Using VASP at the SCAN level, I search 13 crystals that contain tin for an effective hole mass of 0.408 mₑ, with a tolerance of 0.100 mₑ, calculating one candidate at a time. For the crystal structures, I relied on a prior relaxation performed with PBEsol. The table gives the band gap of every candidate, as obtained in earlier calculations.

```
candidate	band gap (eV)
CaSnO2 (Pmma)	1.00
Si5SnC6 (P3m1)	0.99
KScSn2O6 (P4/mmm)	2.08
Rb2Sn2BrCl5 (Cmmm)	0.87
HfSnPb2O6 (R3m)	3.37
BaCa2Sn3O9 (P4/mmm)	2.04
MoSnO5 (Pmn2_1)	0.92
InCuSn2P4 (I-4)	0.47
TiSn2Pb3O9 (Pm)	2.31
Si5GeSn2 (P1)	0.33
BaGe3SnO9 (P-6c2)	3.52
KRuSn2O6 (P4/mmm)	0.31
Si5Sn3 (Cm)	0.41
```

For crystals that contain tin, earlier results indicate that the effective hole mass is mostly larger where the band gap is larger. This guides my choice.

A first calculation for KScSn2O6 yields 1.505 mₑ. Too high. A crystal with a smaller band gap comes next, namely CaSnO2 at 1.00 eV, which gives 0.466 mₑ. This crystal is the one sought, as its value is close enough to 0.408 mₑ to meet the tolerance.